Al2Ga6TeSe7 (P3m1): vary pressure until the lattice parameter c is 30.60 Å (tolerance 0.10 Å). Calculated with PBE+D3(BJ) using GPAW. Runs are available only at 0, 2, 4 and 8 GPa.

At 2 GPa: 31.18 Å. 8 GPa was chosen next because pressure usually shortens the lattice parameters and the value so far is too high. It gives 29.97 Å. From a linear fit to the last two runs, target near 4.9 GPa. Closest setting 4 GPa gives 30.62 Å. That meets the tolerance. No further runs needed.

For reference, the runs in the order performed:

| pressure (GPa) | c (Å) |
|---|---|
| 2 | 31.18 |
| 8 | 29.97 |
| 4 | 30.62 |